The task is to find which of 9 crystals that contain palladium comes to a volume per atom of 23.064 Å³, allowing 0.300 Å³. The candidates are calculated with rev-vdW-DF2 in VASP, one at a time.

The mean atomic mass of each candidate is already known and is listed in the table below.

| candidate | mean atomic mass (u) |
|---|---|
| LaAl3Pd (I4mm) | 65.26 |
| PdGeTe3 (C2/m) | 112.37 |
| PdWSe2S2 (P2/m) | 85.39 |
| PdPtTe4 (P2/m) | 135.32 |
| AlPd3Pb2I2 (Imm2) | 126.81 |
| PdPb2 (I4/mmm) | 173.61 |
| PdSeS (P2_1/c) | 72.48 |
| Pd2NCl (P-6m2) | 65.57 |
| Ni2Pd2SiGe (P4mm) | 71.82 |

For crystals that contain palladium, previous calculations suggest that a higher mean atomic mass usually goes together with a larger volume per atom. The search made use of this trend.

Starting with Pd2NCl, the volume per atom comes out as 17.885 Å³. This is too low, so the next candidate has a higher mean atomic mass: PdGeTe3, with 112.37 u. It gives 29.926 Å³. A straight line through the two latest results points to a mean atomic mass near 85.70 u. The remaining candidate closest to this is PdWSe2S2 (85.39 u). The calculation yields 20.223 Å³. At this point the search has to end. The results so far, read together with the rule we followed, point to a mean atomic mass somewhere between 85.39 u and 112.37 u, but there is no candidate left to try in that interval. Of the three runs, the one for PdWSe2S2 came nearest, giving 20.223 Å³.